## Screening crystals of space group P4/mmm by longitudinal speed of sound

Find one of 11 crystals of space group P4/mmm whose longitudinal speed of sound is 3.52 km/s, within 0.10 km/s. You compute the candidates one after another using PBE in VASP. Previous calculations supply the mean nearest-neighbour distance of all candidates, listed below.

\begin{tabular}{lr}
\hline
candidate & mean nearest-neighbour distance (Å) \\
\hline
Pd2SiGe & 2.650 \\
AlGeAsSe & 2.713 \\
CuRu3 & 2.657 \\
SnPbTeS & 3.111 \\
Ag2ClF & 2.563 \\
TaMoC2 & 2.213 \\
SrCaSn2O6 & 2.207 \\
Sc3InN4 & 2.246 \\
BaSrHf2O6 & 2.248 \\
TaCrC2 & 2.168 \\
TaWC2 & 2.210 \\
\hline
\end{tabular}

We pick candidates with a simple rule that holds for crystals of space group P4/mmm: a larger mean nearest-neighbour distance usually comes with a lower longitudinal speed of sound. For TaMoC2, the first candidate, you obtain 7.08 km/s. To bring the value down, you take AlGeAsSe, with a larger mean nearest-neighbour distance (2.713 Å), and obtain 5.09 km/s. A straight line through the last two results puts the target at a mean nearest-neighbour distance of about 3.107 Å. Of the candidates left, SnPbTeS comes nearest with 3.111 Å, and it gives 3.47 km/s. The value is close enough to 3.52 km/s, so this crystal is the answer.